The search looks for the biaxial strain in the (0001) plane that brings the in-plane stress of Zr2Rh3Mo (R-3m) to 4.40 GPa within 1.00 GPa, using PBE calculations in VASP 6.6.1. Calculations can be run at -3, -1.5, +1.5 and +3 % and at no other settings.

The first run, at +3 %, gives 8.69 GPa.

The value is too high, and more stretching needs more tensile stress. The next setting is therefore -1.5 %, with a result of -5.26 GPa.

The last two runs give a linear estimate of about +1.6 %, so the next run is at +1.5 %, the nearest available setting. It gives 4.62 GPa.

The tolerance is met, which completes the search after three runs.

The table below lists all runs described above, in the order in which they were made.

```
strain (%)  in-plane stress (GPa)
3                            8.69
-1.5                        -5.26
1.5                          4.62
```